# Finding the biaxial strain in the (100) plane at which Ti3TaSi2Ge2 (Pmmm) reaches a given density

Problem: find the biaxial strain in the (100) plane for which the density of Ti3TaSi2Ge2 (Pmmm) equals 7.14 g/cm³ within a tolerance of 0.02 g/cm³. Calculations use PBE in GPAW. Consider only -4.5, -3, -1.5 and 0 %, since runs at any other setting are not possible here.

Start with 0 %. The result is 6.92 g/cm³. With the value too low, the next setting is chosen on the side indicated by the fact that stretching a crystal usually lowers its density. This is −3 %, and the result is 7.14 g/cm³. The result is within the tolerance of the target value, so no further run is needed. The search took two runs.